Using PBEsol in ABINIT, we searched for the biaxial strain in the (001) plane giving a mean nearest-neighbour distance of 1.8580 Å for Ti3SiO8 (P2/m), to within 0.0007 Å. Only the settings -3.6, -2.4, -1.2 and 0 % were accessible to the calculations.

The search began at -2.4 %, with a result of 1.8536 Å. The result so far was too low. It is known that stretching a crystal usually moves its atoms apart, so -1.2 % was chosen next and gave 1.8583 Å. The value was within the tolerance, which ended the search.